We have 11 crystals that contain aluminium and want one with a longitudinal speed of sound of 5.902 km/s, give or take 0.100 km/s. Each candidate gets its own MACE-MPA-0 calculation in MACE. Each candidate's volume per atom comes from earlier calculations and appears in the table below.

```
candidate    structure  volume per atom (Å³)
MnZn2Al2Ni3     P4/mmm                12.359
LaScAl2O6        P-3m1                12.005
AlCuTe2            R3m                28.214
Zr2Al12WMo        Pmmm                15.842
AlInCu2O4        P-3m1                12.272
AlCoAg            I4mm                14.052
TiTaAl2           Pmmm                16.304
TaNb2AlCo8          Cm                12.424
Al4Sb2AsP           Cm                25.472
AlGa2N3         Cmc2_1                11.359
TaNbAl2O8         Pnc2                10.397
```

Earlier results for crystals that contain aluminium show that those with a larger volume per atom mostly have a lower longitudinal speed of sound. This trend guides the choice of candidates. The first candidate is AlCuTe2, and its longitudinal speed of sound comes out at 3.725 km/s. Since the value lies below the target, we choose TiTaAl2 for its smaller volume per atom, 16.304 Å³. Its result is 5.870 km/s. This is the crystal the search is after, found after two runs.